This example searches 10 crystals of space group Pmm2 for a mean nearest-neighbour distance of 2.155 Å, within 0.030 Å. Using SIESTA with PBEsol, we calculate the candidates one by one. The following table lists the candidates together with their mean atomic mass, which is already known.

| candidate | mean atomic mass (u) |
|---|---|
| ZrTi2Pb3O9 | 63.50 |
| GaGe2Sn | 83.42 |
| Ba2ScNbO6 | 50.85 |
| KNaNb2Se6 | 72.17 |
| KLaAl2Ge2 | 62.87 |
| KNaNb2S6 | 44.03 |
| SrZr2PbO6 | 57.33 |
| CsLaAl2Ge2 | 78.51 |
| Zr3HfO8 | 48.35 |
| RbLaAl2Ge2 | 70.60 |

Since earlier results for crystals of space group Pmm2 show that a higher mean atomic mass mostly goes with a larger mean nearest-neighbour distance, we can use the mean atomic mass to guide the choice.

The first candidate is RbLaAl2Ge2, with a mean nearest-neighbour distance of 2.774 Å. This is too high, so a crystal with a lower mean atomic mass comes next: Zr3HfO8, with 48.35 u. It gives 2.077 Å. Joining the last two results with a straight line points to a mean atomic mass near 50.84 u. The closest remaining candidate is Ba2ScNbO6, at 50.85 u, which yields 2.148 Å. Since the result lies within the tolerance of the target, this is the crystal we were searching for.